### Finding the biaxial strain in the (110) plane at which GaInN2 (P-4m2) reaches a given in-plane stress

This search looked for the biaxial strain in the (110) plane that brought the in-plane stress of GaInN2 (P-4m2) to 3.2 GPa, with a tolerance of 0.3 GPa, using SevenNet-l3i5+D3(BJ) in SevenNet. The workflow allowed runs at -2, -1, +1 and +2 % and at no other settings.

The search began at -2 %, which gave -3.5 GPa. At this point the result was too low. It is known that more stretching needs more tensile stress. The search therefore moved to -1 %, which gave -1.7 GPa.

From the last two runs, a linear estimate placed the target near +1.7 %. The nearest available setting, +2 %, gave 3.1 GPa. This was within the tolerance of the target, and the search ended after three runs.